Matching a required density within a set of crystals that contain zinc

This search looked for a crystal among 9 crystals that contain zinc whose density was 5.581 g/cm³ to within 0.100 g/cm³. Each candidate was calculated separately with MACE-MPA-0 in MACE 0.3.16.

For each candidate, the mean atomic mass was known beforehand:

```json
[
  {"candidate": "Mg2ZnS3", "structure": "Immm", "mean atomic mass (u)": 35.03},
  {"candidate": "Mg3ZnO4", "structure": "P2_1/m", "mean atomic mass (u)": 25.29},
  {"candidate": "MgZn9Sn2O12", "structure": "P31m", "mean atomic mass (u)": 43.42},
  {"candidate": "MgZn2Se3", "structure": "P-3m1", "mean atomic mass (u)": 65.33},
  {"candidate": "ZnPbBi2O6", "structure": "R3", "mean atomic mass (u)": 78.65},
  {"candidate": "Zn3SeO2", "structure": "Imm2", "mean atomic mass (u)": 51.18},
  {"candidate": "MgZn4S3O2", "structure": "Imm2", "mean atomic mass (u)": 41.40},
  {"candidate": "Ti3TaZn2Si2", "structure": "Fmm2", "mean atomic mass (u)": 63.94},
  {"candidate": "MgZn3Se2S2", "structure": "Cmm2", "mean atomic mass (u)": 55.31}
]
```

Among crystals that contain zinc, a higher mean atomic mass had mostly gone with a higher density in earlier results, and the choice was guided by this.

For the first candidate, MgZn3Se2S2, the calculated density was 4.043 g/cm³.

The value was too low. The search moved to a higher mean atomic mass with MgZn2Se3 (65.33 u), which gave 5.486 g/cm³.

With a result within the tolerance around the target of 5.581 g/cm³, this crystal was taken as the match after two runs.